### Which of the sheets that contain bismuth has the wanted electron affinity

Target: an electron affinity of 4.32 eV, within 0.02 eV. Candidates: 8 sheets that contain bismuth. Each is calculated in turn with PBE+D3(BJ) in GPAW. Known mean nearest-neighbour distance, taken from earlier calculations, per candidate:

| candidate | form | mean nearest-neighbour distance (Å) |
|---|---|---|
| Bi2Se3 | turned 180°, Se over Se | 2.90 |
| Bi4BrCl3O4 | 2 layers | 2.58 |
| Bi2Te2S | 3 layers | 3.01 |
| Ta2GaBiSe8 | single layer | 2.54 |
| Bi2Te3 | parallel, Te over Te | 3.09 |
| Bi4Te5Se | single layer | 3.03 |
| Bi2Sb4Te6Se3 | 2 layers | 2.98 |
| Bi3SbTe3Se3 | 2 layers | 2.92 |

For sheets that contain bismuth, earlier results indicate that the electron affinity is mostly smaller where the mean nearest-neighbour distance is larger. The search uses this to decide which candidate to try.

Run 1 is Bi4Te5Se. Its electron affinity comes out as 4.43 eV. Too high, so the search moves to a larger mean nearest-neighbour distance. Bi2Te3 has 3.09 Å and gives 4.31 eV. This is the one that was looked for, with the target of 4.32 eV met.